The aim is to locate the pressure for which the lattice parameter c of FeCu2Sn (Amm2) comes to 9.44 Å within 0.01 Å, using PBE in VASP 6.6.1. Runs are only possible at 0, 2, 4 and 6 GPa, so the answer has to come from one of those settings.

A first calculation at 2 GPa comes out at 9.58 Å. Because pressure usually shortens the lattice parameters, a result that is too high points toward 6 GPa. Running that setting gives 9.44 Å. This is close enough to the target of 9.44 Å, and the search ends after two runs.